## Searching crystals of space group Fm-3m that contain oxygen for a target Young's modulus

To find a crystal among 10 crystals of space group Fm-3m that contain oxygen with a Young's modulus of 223.2 GPa to within 4.0 GPa, sequential MACE-MPA-0+D3(BJ) calculations were carried out in MACE 0.3.16.

The mean nearest-neighbour distance of each candidate, known from earlier calculations, is listed below.

| candidate | mean nearest-neighbour distance (Å) |
|---|---|
| BaCaTi2O6 | 2.13 |
| Sr2TiPbO6 | 2.16 |
| SrCaSn2O6 | 2.20 |
| Sr2HfPbO6 | 2.24 |
| Sr2SnPbO6 | 2.23 |
| Sr2ZrPbO6 | 2.26 |
| Ba2GdSbO6 | 2.23 |
| Ba2TiPbO6 | 2.19 |
| Sr2ScNbO6 | 2.18 |
| RbLiTa2O6 | 2.16 |

Candidates were chosen according to earlier findings for crystals of space group Fm-3m that contain oxygen, in which a larger mean nearest-neighbour distance mostly accompanied a lower Young's modulus.

1. First, 288.1 GPa was obtained for RbLiTa2O6.
2. To lower the result, we selected Sr2SnPbO6, whose mean nearest-neighbour distance of 2.23 Å was larger, and obtained 174.2 GPa.
3. Drawing a straight line through the last two results gave an estimated mean nearest-neighbour distance of about 2.20 Å. The closest remaining candidate was SrCaSn2O6, with 2.20 Å, which gave 221.5 GPa.

The search among crystals ended here, as this candidate matched the target within the tolerance.